The question addressed is at which biaxial strain in the (11-20) plane the Fermi velocity of ZrWC (P3m1) reaches 2.143 ×10⁵ m/s, within 0.010 ×10⁵ m/s. This is answered by PBEsol calculations in FLEUR MaX-R8.1. Before the values were calculated, the structures were relaxed with r2SCAN. Only the settings -2.25, -1.5, -0.75 and 0 % are available for the runs.

A first run was made at 0 %, giving 2.074 ×10⁵ m/s. Since the first run, at an extreme setting, gave a value that was too low, the settings on one side only are left. The next run is made with −0.75 %, giving 2.149 ×10⁵ m/s. The value is accepted, since it falls within the tolerance of the target. The search ends after two runs. From interpolation between the runs, exactly 2.143 ×10⁵ m/s is estimated to occur at about −0.690 %.